The goal is a bulk modulus of 100.86 GPa, within 4.00 GPa, among 10 crystals that contain silicon. We calculate candidates one by one with PET-OMAD-S in UPET 0.3.1. The table below lists the formation energy of each candidate from earlier calculations.

| candidate | formation energy (eV/atom) |
|---|---|
| Mg4Si2GeSnN8 (P1) | -0.92 |
| Si6SnPb (R3m) | 0.21 |
| HfTi2MoSi8 (Pm) | -0.57 |
| VW4Si10 (I4/mmm) | -0.46 |
| Si13C (R3) | 0.04 |
| TiPdSi2 (Pmn2_1) | -0.62 |
| V4Si3Ge (Pmmm) | -0.33 |
| Si3Ge6SnPb2 (Cm) | 0.16 |
| Ti3WSi2Ge2 (Pmm2) | -0.42 |
| TaAlSiC (R3m) | -0.23 |

The choice of candidates follows earlier results for crystals that contain silicon, in which those with a higher formation energy mostly show a lower bulk modulus.

For HfTi2MoSi8, the first candidate, we get 141.72 GPa. This is too high, so we move to a crystal with a higher formation energy: TaAlSiC, with -0.23 eV/atom. It gives 165.78 GPa. Contrary to the rule of thumb, the value for TaAlSiC lies further off, so the formation energy is not the whole story. Since the value is too high, we try Si6SnPb, which has a higher formation energy (0.21 eV/atom). It gives 68.08 GPa. From the last two points, a straight line gave about 0.06 eV/atom for the formation energy at the target. Si13C, with 0.04 eV/atom, was nearest among those left and gave 98.39 GPa. That makes this crystal the one we want, and we stop here.